### Searching crystals of space group Cm that contain oxygen for a target band gap

Here 12 crystals of space group Cm that contain oxygen are checked one at a time for a band gap of 2.369 eV, to within 0.100 eV, using PBEsol in Quantum ESPRESSO. For reference, the table below gives the formation energy of the candidates, taken from earlier calculations.

| candidate | formation energy (eV/atom) |
|---|---|
| ZnCoO2 | -1.00 |
| MgVAsO6 | -2.00 |
| Li3AlGa2S5O | -1.19 |
| MgZn6SnO8 | -1.53 |
| ZrGe3O8 | -2.08 |
| MgZn2Cd2HgO6 | -1.28 |
| Mn2MoSiO7 | -2.03 |
| Mg2ZnCd2CuO6 | -1.49 |
| MgTaVO6 | -2.67 |
| CdCo4O5 | -0.70 |
| ZrWMoO8 | -2.45 |
| MgZn3Cd2O6 | -1.48 |

In earlier results for crystals of space group Cm that contain oxygen, the band gap was mostly smaller where the formation energy was higher. This helps decide which candidate to try.

The first candidate is CdCo4O5. Its band gap comes out at 0.000 eV. The result is too low. We move to MgVAsO6, whose formation energy is lower at -2.00 eV/atom, and get 2.216 eV. Drawing a straight line through the last two results, the target should lie near a formation energy of -2.09 eV/atom. The closest remaining candidate is ZrGe3O8 (-2.08 eV/atom), which gave 2.388 eV. At 2.388 eV, ZrGe3O8 meets the target.